Finding the strain along [001] under uniaxial stress at which LaB6 (Pm-3m) reaches a target density

The task is to bring the density of LaB6 (Pm-3m) to 4.726 g/cm³, within 0.006 g/cm³, by changing the strain along [001] under uniaxial stress. Each run is a PBEsol calculation in GPAW. The available settings are 0, +1, +2 and +3 %. Runs at any other setting are not possible.

The first setting is 0 %. It gives 4.807 g/cm³.

With the value too high, and knowing that stretching a crystal usually lowers its density, we choose +2 %. This run gives 4.722 g/cm³.

This meets the target. The search is over after two runs.

If we interpolate between the runs, we get 4.726 g/cm³ exactly at about +1.91 %.